PBE calculations with ABINIT 10.8.3 locate the pressure giving Ga4As3P (P3m1) a density of 4.82 g/cm³ (tolerance 0.02 g/cm³). Calculations are available only at 0, 1.5, 3, 4.5 and 6 GPa.

At 4.5 GPa, the result is 5.13 g/cm³.

The value is too high. Since pressure raises the density, the next setting is 1.5 GPa, which gives 4.94 g/cm³.

The last two results, joined by a straight line, meet the target near -0.4 GPa. At 0 GPa, the closest available setting, the value is 4.83 g/cm³.

With this result within tolerance, the search for 4.82 g/cm³ ends.

The complete sequence of runs is given in the following table.

| pressure (GPa) | density (g/cm³) |
|---|---|
| 4.5 | 5.13 |
| 1.5 | 4.94 |
| 0 | 4.83 |